## Ta6Fe7 (R-3m): adjusting share of Ta replaced by Nb to reach a required formation energy

The task is to find the share of Ta replaced by Nb at which Ta6Fe7 (R-3m) has a formation energy of -0.184 eV/atom, to within 0.004 eV/atom. Calculations with SevenNet-l3i5, run in SevenNet, are used for this. The admissible settings are 0, 16.7, 50, 83.3 and 100 %, and no values between them are computed.

We begin at 100 %, which yields -0.170 eV/atom.

An extreme setting was used first, and the value it produced is above the target. Because no setting lies further out, the search proceeds inward to 83.3 %, which gives -0.182 eV/atom.

This meets the target of -0.184 eV/atom within the tolerance. The search is complete.